## Finding the pressure that gives Sc (hcp) a chosen lattice parameter c

I want to find the pressure at which Sc (hcp) has a lattice parameter c of 5.030 Å, within 0.008 Å. For this I use PBEsol in GPAW 26.7.0. I can only run the calculation at 0, 1.5, 3 and 6 GPa, so I will restrict the search to these settings.

Starting at 0 GPa, I find 5.079 Å.
The value so far is too high. Since pressure usually shortens the lattice parameters, I move to 1.5 GPa, which gives 5.033 Å.
The result lies within the tolerance of the target, so I am done after two runs.